### Searching crystals that contain sulfur for a chosen band gap

In this example, the question is which of 16 crystals that contain sulfur has a band gap of 0.97 eV, within 0.20 eV. We calculate the band gap for one candidate at a time, using HSE06 in the unnamed code.

Since the volume per atom of each candidate was calculated earlier, we can list it right away:

```
candidate     structure  volume per atom (Å³)
Na2S       antifluorite                  23.0
LaS           rock salt                  25.1
MoS2           P6_3/mmc                  20.1
PbS             WC type                  26.9
SnS         zinc blende                  34.0
MgS            wurtzite                  22.7
ZnS         zinc blende                  20.0
PbS         zinc blende                  36.0
Sn2TeS           P4/mmm                  28.7
GeS2           P4_2/nmc                  23.1
K2S        antifluorite                  34.0
CdS         zinc blende                  25.5
CdHgS2            P-4m2                  25.7
MgS         zinc blende                  22.7
SiS2               R-3m                  18.4
PbS           rock salt                  26.6
```

What do earlier results for crystals that contain sulfur tell us? Mostly, a larger volume per atom goes together with a smaller band gap, and we will let this guide the choice.

The first candidate is CdHgS2, and its band gap comes out as 1.20 eV. The value lies above the target. A crystal with a larger volume per atom is therefore next: PbS (rock salt), whose volume per atom is 26.6 Å³. It gives 0.88 eV. Here we have found the crystal we wanted, after two runs.